The task is to find which of 11 crystals that contain nitrogen has a band gap of 1.509 eV, within 0.060 eV. The band gap is calculated for one candidate at a time with r2SCAN in VASP 6.6.1. Before these calculations, all structures were relaxed with PBE.

Known values of the mean atomic mass are available for all candidates and are given in the following table.

| candidate | mean atomic mass (u) |
|---|---|
| YAl2InN4 (Cmmm) | 39.21 |
| Al2Ga3In3N8 (P3m1) | 44.98 |
| YAl2N3 (P-3m1) | 30.82 |
| NbVN2 (P3m1) | 42.97 |
| VCdN2 (R-3m) | 47.84 |
| Na2LiC3N3O3 (Cm) | 14.91 |
| Zr2Mn3Fe3N2 (P-4m2) | 54.28 |
| Sc3GaN4 (P-6m2) | 32.58 |
| YGaBN3 (P3m1) | 35.24 |
| W3Mo5N8 (Cm) | 71.46 |
| GaIn2As2N (P3m1) | 77.20 |

For crystals that contain nitrogen, earlier results indicate that the band gap is mostly smaller where the mean atomic mass is higher. This trend is used to select the next candidate.

The search begins with W3Mo5N8, which gives 0.000 eV. Since the value falls short of the target, the search moves to a lower mean atomic mass and takes Zr2Mn3Fe3N2 (54.28 u). Its result is 0.000 eV. With the value too low, the next choice is YGaBN3, whose mean atomic mass of 35.24 u is lower. The calculation gives 1.537 eV. This meets the target within the tolerance, and the crystal sought is thus identified.